The question for LaYMgO4 (I4mm) is at which pressure its lattice parameter a reaches 3.790 Å, within 0.003 Å. I am answering it with PET-MAD-S 1.6 calculations in UPET 0.3.1. My runs are restricted to 0, 2, 4 and 6 GPa.

My first calculation was at 0 GPa. The result is 3.809 Å.
The value so far was too high. Since pressure usually shortens the lattice parameters, I moved to 4 GPa, on the side this points to, and obtained 3.774 Å.
From a straight line through the two most recent points, the target should be near 2.2 GPa. Running at 2 GPa, the closest available setting, gives 3.791 Å.
Since this is within the tolerance, no further runs were needed.